Thickness of a film with (110) faces required for a target mean nearest-neighbour distance in HgPd (P4/mmm)

Calculations with LDA in VASP 6.6.1 determine the thickness of a film with (110) faces at which the mean nearest-neighbour distance of HgPd (P4/mmm) comes to 2.779 Å, within 0.001 Å. Runs are available only at 6.3, 8.5, 10.6 and 12.7 Å.

The search starts at 6.3 Å, which gives 2.759 Å. With the extreme setting, the first result was too low. The search therefore continued on the one remaining side with 8.5 Å, which gave 2.767 Å.

The direction was correct, the step too short. A run at 12.7 Å gives 2.779 Å. This is within the tolerance. The search ends after three runs.